Finding the biaxial strain in the (110) plane that gives LaTe (rock salt) the wanted strain normal to the plane

Using PBEsol in VASP, we look for the biaxial strain in the (110) plane at which the strain normal to the plane of LaTe (rock salt) equals 1.47 % to within 0.10 %. Keep in mind that calculations are available only at -1.5, -0.75, +0.75 and +1.5 %, so the answer has to be one of these settings.

A first run at -0.75 % gives 0.75 %. So far the result is too low. Recall that a crystal that is stretched in a plane usually gets thinner across it. Following that, we try -1.5 % next and obtain 1.49 %. That is within the tolerance, which ends the search after two runs. Interpolated between the runs we made, the setting for exactly 1.47 % is about -1.480 %.